# In-plane stress of CdTe (wurtzite) as a function of biaxial strain in the (0001) plane

At what biaxial strain in the (0001) plane is the in-plane stress of CdTe (wurtzite) equal to -0.77 GPa, within 0.07 GPa? PBEsol calculations in VASP give the answer. The available settings are -1, -0.5, +0.5 and +1 %, and no others can be run.

First run: -0.5 %, result -0.37 GPa. The current value is too high. It is known that more stretching needs more tensile stress. This points to -1 %, and the run there gives -0.75 GPa. This meets the target of -0.77 GPa within the tolerance, and the search ends after two runs.